Using PBEsol in VASP, I looked for the strain along [001] under uniaxial stress that brings the volume per atom of GaAlP2 (P-4m2) to 20.235 Å³, to within 0.008 Å³. Keep in mind that we can run it at -0.75, 0, +0.75 and +1.5 %, and at no other setting.

The first run was at 0 %, with a result of 20.289 Å³. The value so far is too high. Since stretching a crystal usually gives it more volume, the next setting belongs on the side that corrects this, so I tried -0.75 %, which gives 20.237 Å³. With 20.237 Å³ at -0.75 %, the target is met. In all, this took two runs.